To determine at which share of Ga replaced by Cd the lattice parameter a of GaSb (zinc blende) comes to 6.2157 Å (within 0.0040 Å), we performed a series of SevenNet-0 calculations with SevenNet. Runs can be carried out only at 0, 6.25, 12.5 and 25 %, with no intermediate settings.

Starting at 25 %, we obtain 6.2970 Å. With the first run placed at one end of the range of settings and its result too high, all remaining candidates lie on a single side. Among them, 12.5 % comes next, and it gives 6.2573 Å. The value approaches the target but does not yet reach it. Going further, to 6.25 %, gives 6.2369 Å. Moving in the same direction to 0 %, since the last step had not gone far enough, we find 6.2176 Å. This value is within the tolerance, so the search ends after four runs.